The aim is the biaxial strain in the (0001) plane giving W4Se7S (P3m1) a volume per atom of 19.17 Å³, within 0.06 Å³, found by PBE+D3(BJ) calculations in GPAW 26.7.0. Results are available solely for -2, -1, 0, +1 and +2 %.

The first run, at 0 %, gives 19.48 Å³. It is known that stretching a crystal usually gives it more volume. As the value obtained so far is too high, −2 % is chosen next and yields 18.85 Å³. A linear estimate places the target at about −1.0 %. The run at the nearest setting, −1 %, yields 19.16 Å³. The target of 19.17 Å³ is thus met within the tolerance.